Using PBE+D3(BJ) in VASP, we search for the share of Se replaced by S at which the lattice parameter b of WMo3Te2Se6 (Pm) comes to 3.292 Å, allowing a deviation of 0.003 Å. The setting must come from the list 0, 33.3, 50, 83.3 and 100 %, as these are the only values at which a run is possible.

At 50 %, the starting point, the calculation yields 3.283 Å.

Too low a value and only one run leave the direction open. A second calculation at 33.3 % returns 3.299 Å.

Both 33.3 % and 50 %, two adjacent settings, miss the tolerance, although their results enclose the target 3.292 Å. The best available choice is 33.3 %, with 3.299 Å. Linear interpolation between the two results gives about 41 % as the point where the target lies.